Among 12 crystals that contain lithium, one with a band gap of 6.33 eV, within 0.30 eV, is sought. Candidates are calculated one at a time with PBE+D3(BJ) in CP2K. Before these calculations, all structures had been relaxed with PBEsol. The mean atomic mass of each candidate is already known:

```
candidate	structure	mean atomic mass (u)
Li2PbO2	P2_12_12_1	51
Li5BiO	F-43m	37
Li2GePbS4	I-4	53
Li5SbO	F-43m	25
Li2SeO4	Cmcm	22
LiCdAg2	Heusler	84
Ba5NaCaLiN2	Amm2	78
LiCl	rock salt	21
NaLi2S3	Amm2	22
NaLiB2F8	Amm2	17
LiGaAu	half-Heusler	91
LiZnN	half-Heusler	29
```

The choice rests on earlier results for crystals that contain lithium, in which a higher mean atomic mass mostly comes with a smaller band gap.

The first candidate is Li2GePbS4, and its band gap comes out as 1.14 eV. That lies below the target. Choosing a lower mean atomic mass leads to NaLiB2F8, at 17 u, which gives 8.20 eV. The result is too high. Next is Li5BiO, whose mean atomic mass is higher at 37 u, and it gives 0.20 eV. Too low, so the search moves to a lower mean atomic mass. LiCl, at 21 u, gives 6.54 eV. It is therefore the crystal that was sought, and no further candidates need checking.